Goal: find the biaxial strain in the (010) plane that gives ZrWBi2O8 (C2) a band gap of 1.938 eV, to within 0.010 eV. Each run is a PBE calculation in CP2K. The relaxed structures come from PBEsol. We can only run the calculations at -2.4, -1.2, 0, +1.2 and +2.4 %.

The first run, at +2.4 %, gives 2.200 eV. After a first run at the end of the range that came out too high, only one direction is left. +1.2 % gives 2.137 eV. A linear estimate from the last two runs points to about −2.6 %. We run the nearest setting, −2.4 %, and get 1.944 eV. That is close enough to 1.938 eV. The search stops after three runs.